The question is which pressure gives ZrWO5 (Pmm2) a lattice parameter a of 3.700 Å, allowing 0.006 Å. It is settled by PET-MAD-S 1.6 calculations in UPET. Runs exist for 0, 5, 10 and 20 GPa only.

The search begins at 10 GPa, with a result of 3.751 Å. Given that pressure usually shortens the lattice parameters, and that the present result is too high, the search continues with 20 GPa. The value there is 3.701 Å. Here the result is close enough to 3.700 Å to fall within the tolerance, which ends the search.